## Finding the pressure that gives ScAgF4 (P4/mmm) the wanted lattice parameter c

The aim was to find the pressure at which ScAgF4 (P4/mmm) has a lattice parameter c of 6.219 Å, to within 0.020 Å, using PBEsol calculations in Quantum ESPRESSO 7.5. Calculations are available only at 0, 4, 8 and 16 GPa, so the answer is limited to these settings.

The search began at 0 GPa, where the value is 6.520 Å. Given that pressure usually shortens the lattice parameters, a value that is too high points toward 8 GPa, and the run there gave 6.208 Å.

At 8 GPa we obtain 6.208 Å, close enough to 6.219 Å, and the search is complete after two runs. By interpolation between the runs, 6.219 Å itself corresponds to about 7.72 GPa.